Search for Ta2AsP (Imm2): at what biaxial strain in the (001) plane is the volume per atom equal to 16.253 Å³, within 0.030 Å³? Each run is an r2SCAN calculation in GPAW 26.7.0. Runs are available only at -3, -2, -1 and 0 %.

At 0 %, the first run gives 16.592 Å³. Current value: too high. It is known that stretching a crystal usually gives it more volume. That points to -1 %, which gives 16.418 Å³. The last two runs, joined by a straight line, point to about -1.9 %. The closest available setting is -2 %, which gives 16.253 Å³. This meets the target of 16.253 Å³. No further runs.